**Setting the density of SiC (P6_3mc) by biaxial strain in the (0001) plane**

Which biaxial strain in the (0001) plane gives SiC (P6_3mc) a density of 3.158 g/cm³? A deviation of up to 0.010 g/cm³ is accepted. The density is calculated with Tersoff in LAMMPS. Runs are possible only at -2, -1, 0, +1 and +2 %.

At 0 %, the result is 3.215 g/cm³. The result is too high, and stretching a crystal usually lowers its density. So +1 % is the next setting. It yields 3.159 g/cm³. Close enough to the target of 3.158 g/cm³. The search ends after two runs.